Which pressure gives GaGeBiS4 (I-4m2) a mean nearest-neighbour distance of 2.575 Å, to within 0.001 Å? Calculations with PBE in Quantum ESPRESSO 7.5 are used to find out. Consider only 0, 0.5, 1 and 1.5 GPa, since runs at any other setting are not possible here.

Start with 0 GPa. The result is 2.581 Å. With the value too high, the next setting is chosen on the side indicated by the fact that pressure usually brings the atoms closer together. This is 0.5 GPa, and the result is 2.578 Å. Drawing a straight line through the last two results puts the target near 1.00 GPa. The closest setting available is 1 GPa. It gives 2.575 Å. The tolerance is satisfied, and the search is complete.

For reference, every run is collected in the following table, in order of execution.

<table>
<tr><th>pressure (GPa)</th><th>mean nearest-neighbour distance (Å)</th></tr>
<tr><td>0</td><td>2.581</td></tr>
<tr><td>0.5</td><td>2.578</td></tr>
<tr><td>1</td><td>2.575</td></tr>
</table>